The goal was to find, among 12 crystals of space group I-4m2, a crystal with a volume per atom of 16.8 Å³, give or take 0.5 Å³. Candidates were calculated one by one with PBE in Quantum ESPRESSO. Each candidate's mean atomic mass was already available and is listed below.

```
candidate  mean atomic mass (u)
GeSn                      95.67
Ga3AsN2                   52.02
TiAl2Ag                   52.43
Zn4CdTe5                 101.19
Zn4CdSe5                  76.88
Zn5Te3Se2                 86.76
KAlF4                     23.68
Na2LaLuO4                 52.98
ZrTiSi2O8                 26.94
Si5Sn                     43.19
Ge2Pb3C                  129.81
Zn4CdS5                   53.42
```

Earlier results for crystals of space group I-4m2 showed that those with a higher mean atomic mass mostly had a larger volume per atom, and this guided the choice.

First came Zn4CdTe5, and its volume per atom turned out to be 30.8 Å³.

Too high, and the search moved to a lower mean atomic mass, choosing ZrTiSi2O8 (26.94 u), which gave 10.6 Å³.

According to a linear estimate, the target corresponded to a mean atomic mass of about 49.73 u. The best match left was Ga3AsN2, at 52.02 u, giving 15.2 Å³.

The last two points, on a straight line, placed the target at a mean atomic mass of about 60.74 u. Among those left, Zn4CdS5 with 53.42 u came closest. Its result was 21.2 Å³.

The value was too high, pointing to a lower mean atomic mass. The next candidate, TiAl2Ag with 52.43 u, gave 16.5 Å³.

The match was close enough to 16.8 Å³, and the search among the crystals ended with this one.